Among 15 crystals that contain copper, one is sought whose mean nearest-neighbour distance is 2.4752 Å, within 0.0200 Å. Each candidate is calculated in turn, using PBEsol in GPAW. For each candidate, the known mean atomic mass is listed below.

| candidate | structure | mean atomic mass (u) |
|---|---|---|
| ZnCu2GeS4 | I-42m | 49.2 |
| CuPd2Sn | P-6m2 | 98.8 |
| K2CuWF6 | Fm-3m | 44.0 |
| Al6Cu2Ru | Cmcm | 43.3 |
| CaAlCuSb2 | P3m1 | 74.8 |
| CuBiTe2 | R3m | 131.9 |
| CuPd | CsCl type | 85.0 |
| CuGeP2 | Ama2 | 49.5 |
| In4Cu4Se7S | Imm2 | 81.1 |
| CdCu2GeS4 | Pmn2_1 | 55.0 |
| ZnCu3 | Pmmm | 64.0 |
| CuSbSe2 | R3m | 85.8 |
| ZrCuSiAs | P4/nmm | 64.4 |
| AlCuS2 | R-3m | 38.7 |
| K2CuF4 | I4/mmm | 31.1 |

Earlier results for crystals that contain copper show that those with a higher mean atomic mass mostly have a larger mean nearest-neighbour distance. This guides the choice.

The search starts with AlCuS2. It gives 2.1981 Å. This lies below the target. A crystal with a higher mean atomic mass is tried next: In4Cu4Se7S, at 81.1 u. The result is 2.4133 Å. A linear estimate from the last two results places the target near a mean atomic mass of 93.3 u. The closest remaining candidate is CuPd2Sn (98.8 u). It gives 2.5988 Å. By a linear estimate, the target needs a mean atomic mass of about 87.0 u. Among the remaining crystals, CuSbSe2 is closest (85.8 u). It gives 2.4719 Å. This crystal is the one sought. The search took four runs.